This entry seeks the biaxial strain in the (0001) plane at which SiC (P6_3mc) has a maximum zone-centre phonon frequency without LO shift of 887 cm⁻¹. A deviation of 1 cm⁻¹ is accepted. The runs use PBE in VASP. Runs are available only at the following settings: -1.5, -0.75, 0, +0.75 and +1.5 %.

The first run, at 0 %, gives 894 cm⁻¹. The value is too high. One run gives no direction. The second run, at -0.75 %, yields 902 cm⁻¹. The last two runs define a straight line. It meets the target at about +0.66 %. At +0.75 %, the nearest setting, the value is 887 cm⁻¹. This is close enough to the target. No further runs are needed.

All runs described above appear in the following table. They are given in the order of execution.

| strain (%) | max. phonon at Γ, no LO shift (cm⁻¹) |
|---|---|
| 0 | 894 |
| -0.75 | 902 |
| 0.75 | 887 |